Using VASP with r2SCAN+D3(BJ), candidates from 11 crystals that contain magnesium are calculated one by one until the effective hole mass matches 0.18 mₑ within 0.02 mₑ.

For each candidate, the band gap was obtained in earlier calculations. The values are collected here.

```
candidate            band gap (eV)
Mg3PbSe2S2 (Cmmm)             1.71
MgZnSe2 (P3m1)                2.31
MgZnI4 (P2/m)                 2.43
MgSnAs2 (I-42d)               1.06
Mg2Ga2Te2S3 (P-3m1)           1.61
MgGeN2 (Pna2_1)               3.35
MgH2O2 (P-3m1)                5.37
MgGeAs2 (I-42d)               1.31
MgSiAs2 (I-42d)               1.48
Mg3P2 (P-3m1)                 1.59
MgZn2CdO4 (Amm2)              1.16
```

Earlier results for crystals that contain magnesium show that those with a larger band gap mostly have a larger effective hole mass, and this guides the choice. We start with Mg2Ga2Te2S3. Its effective hole mass comes out as 0.29 mₑ. That is too high, so the next candidate should have a smaller band gap: MgZn2CdO4, with 1.16 eV. It gives 0.68 mₑ. Against the rule of thumb, MgZn2CdO4 takes the result further from the target. Clearly band gap is not the only factor, and the search continues. Since the result is too high, we pick a crystal with a smaller band gap, namely MgSnAs2 (1.06 eV), and get 0.19 mₑ. That is within the tolerance, so this crystal is the answer, found after three runs.